Which biaxial strain in its plane gives SnPbO2 (single layer) the minimum optical phonon frequency we want

Take SnPbO2 (single layer). Which biaxial strain in its plane gives it a minimum optical phonon frequency of 95.4 cm⁻¹, to within 0.4 cm⁻¹? We'll find out by running PET-MAD-S 1.6 in UPET. We can't pick any setting we like. We can run at 0, +1, +2 and +4 %, and only there.

First run: 0 %. Result: 96.9 cm⁻¹. The first run used the extreme setting. Its value came out too high. That leaves one direction. We try +2 % and get 93.6 cm⁻¹. A linear estimate from the last two runs says about +0.9 %. Closest available is +1 %. It gives 95.4 cm⁻¹. That is close enough to 95.4 cm⁻¹. The search is done after three runs.